Search over the pressure for BAsO4 (I-4), target Debye temperature 500.8 K, tolerance 1.0 K. Method PBEsol, program Quantum ESPRESSO. Available settings for the runs: 0, 3, 6 and 9 GPa. No other values can be run.

Initial setting 0 GPa. Result: 491.2 K. The starting setting was the end of the available range, and its value was too low. The search can move in one direction only. Next: 6 GPa, giving 496.9 K. A linear estimate gives about 10.1 GPa. Run at 9 GPa, nearest possible: 503.0 K. Between 6 GPa and 9 GPa there is no further setting, and the target 500.8 K lies between their results without either being within tolerance. Nearest result: 503.0 K, from 9 GPa. Estimated crossing by straight line: about 7.9 GPa.